Search over 9 crystals that contain magnesium for an effective hole mass of 0.8 mₑ, within 0.1 mₑ. One WC calculation per candidate, run in GPAW. Before the calculations, each structure was relaxed using PBE.

The table lists the band gap of each candidate, taken from earlier calculations.

| candidate | structure | band gap (eV) |
|---|---|---|
| Mg2SiGeO6 | R3 | 4.34 |
| MgGeO3 | C2/m | 2.54 |
| Mg6Te5S | Cm | 1.81 |
| Mg3Zn2Be3S8 | C2/m | 0.96 |
| MgSiO3 | R3c | 5.05 |
| MgZnSiGeO6 | R3 | 3.32 |
| MgHfO3 | C2/m | 3.66 |
| Mg4Te3Se | P3m1 | 1.86 |
| MgCd5Se3S3 | P3m1 | 0.66 |

Among crystals that contain magnesium, a larger band gap has mostly gone with a larger effective hole mass in earlier results. The search uses this to pick candidates. The search starts at MgHfO3, which gives an effective hole mass of 2.9 mₑ. Too high, so a crystal with a smaller band gap is next: Mg3Zn2Be3S8 (band gap 0.96 eV). It gives 0.8 mₑ. The result is close enough to 0.8 mₑ, and the search ends with this crystal.